### Biaxial strain in the (010) plane needed for a given Fermi velocity in NiAg2Pd (Pmmm)

The Fermi velocity of NiAg2Pd (Pmmm) is to be brought to 3.14 ×10⁵ m/s, within 0.01 ×10⁵ m/s, by varying the biaxial strain in the (010) plane. Each run is a PBEsol calculation in SIESTA 5.4.2. Runs are possible only at the following settings: -0.8, 0, +0.8 and +1.6 %.

At 0 % the first run gives 3.07 ×10⁵ m/s. This is too low, and one run does not show which way to go. A second run at -0.8 % gives 3.14 ×10⁵ m/s. This lies within the tolerance of the target, so no further run is needed. Total: two runs.